The task is set for Mg2ZnHgS4 (I-42m). At which share of S replaced by Te does its longitudinal speed of sound come to 3.74 km/s, within 0.07 km/s? Calculations with PBEsol in the unnamed plane-wave code are used to answer this. No settings other than 0, 25, 50, 75 and 100 % can be used for the runs.

The starting point is 25 %. There, 4.18 km/s is found. This is too high. From one run, the direction is not known. So a second run is made at 50 %. It gives 3.78 km/s. The result is close enough to 3.74 km/s, and the search is complete.